This page follows a search among 12 crystals of space group P3m1 that contain arsenic for a bulk modulus of 66.83 GPa, within 1.00 GPa. Each candidate gets its own PBE calculation in VASP 6.6.1. Previous calculations supply the volume per atom for all candidates. We list them here.

```
candidate    volume per atom (Å³)
Al4SbAs2P                    24.4
HgSiAsN                      19.4
AlBBiAs                      22.5
In2AsP                       28.0
AlIn2As2P                    26.4
Li3LaAsP                     18.5
AlInSbAs                     29.9
Al2AsN                       16.3
Al2InSb2As                   29.9
AlGa3Sb2As2                  26.8
Ga3InAs4                     25.2
K2Sn2SbAs                    35.3
```

The choice of candidates follows earlier results for crystals of space group P3m1 that contain arsenic, in which those with a larger volume per atom mostly show a lower bulk modulus.

Our first calculation, for Al2AsN, yields 96.87 GPa. Since the value is too high, we try Ga3InAs4, which has a larger volume per atom (25.2 Å³). It gives 55.96 GPa. A straight line through the last two results puts the target at a volume per atom of about 22.8 Å³. Of the crystals left, AlBBiAs comes nearest, with 22.5 Å³. It gives 66.81 GPa. The search therefore ends with this crystal as the one we are looking for.